This search asks at which shear strain between [001] and [110] the band gap of ZnTe (zinc blende) reaches 1.078 eV, within 0.008 eV. PBEsol calculations in the unnamed code answer it. For this question, the data set offers runs at 0, +1.5, +3 and +4.5 % and nowhere else.

At 0 %, the first calculation yields 1.238 eV. A value that is too high at the outermost setting leaves only one direction open. The search therefore tries +3 % next and obtains 1.133 eV. Drawing a straight line through the last two results, we expect the target at about +4.6 %. The run at +4.5 %, the nearest option, yields 1.076 eV. This value falls within the tolerance of the target, so the search ends here after three runs.